### Tuning the transverse strain of SiGe (Ama2) by strain along [010] under uniaxial stress

Calculations with Tersoff in LAMMPS determine the strain along [010] under uniaxial stress at which the transverse strain of SiGe (Ama2) comes to 0.61 %, within 0.06 %. The available settings are limited to -2, -1, +1 and +2 %.

Starting at +1 % gives a value of −0.29 %.
So far the value was too low. The next setting, −2 %, lies on the side indicated by the fact that a crystal that is stretched in one direction usually shrinks across it. Its result was 0.61 %.
This meets the target of 0.61 % within the tolerance, and the search stops after two runs.